### Selecting crystals of space group F-43m by their longitudinal speed of sound

We looked for a longitudinal speed of sound of 6.9 km/s, within 0.1 km/s, among 14 crystals of space group F-43m. One candidate at a time was calculated with rigid-ion Morse in LAMMPS. The table below gives the known mean atomic mass for each candidate.

<table>
<tr><th>candidate</th><th>mean atomic mass (u)</th></tr>
<tr><td>BaSrTiSnO6</td><td>48.8</td></tr>
<tr><td>ZnCr4CoO8</td><td>32.9</td></tr>
<tr><td>TiGeO4</td><td>30.7</td></tr>
<tr><td>Zn4SiSnO8</td><td>38.3</td></tr>
<tr><td>TiNi4SiO8</td><td>31.3</td></tr>
<tr><td>CaMgCr4O8</td><td>28.6</td></tr>
<tr><td>CaCr4CoO8</td><td>31.1</td></tr>
<tr><td>GeSnO4</td><td>42.6</td></tr>
<tr><td>TiSiO4</td><td>23.3</td></tr>
<tr><td>BaSrZrGeO6</td><td>48.5</td></tr>
<tr><td>Mg4ZrSnO8</td><td>31.1</td></tr>
<tr><td>SiGeO4</td><td>27.5</td></tr>
<tr><td>MgCr4NiO8</td><td>29.9</td></tr>
<tr><td>MgSc4ZnO8</td><td>28.4</td></tr>
</table>

Among crystals of space group F-43m, a higher mean atomic mass mostly goes with a lower longitudinal speed of sound, according to earlier results. We use this to guide the search.

The first calculation, for TiNi4SiO8, gave 7.6 km/s. The last result exceeded the target. We therefore moved to a higher mean atomic mass and calculated Zn4SiSnO8 (38.3 u), obtaining 6.1 km/s. A linear estimate from the last two results places the target near a mean atomic mass of 34.6 u. The closest remaining candidate is ZnCr4CoO8 (32.9 u), which gave 7.5 km/s. The search ended without a match. Given the results so far and the rule that guided the search, the wanted crystal should have a mean atomic mass between 32.9 u and 38.3 u. None of the untried candidates falls within this interval. The closest result was that of ZnCr4CoO8, at 7.5 km/s.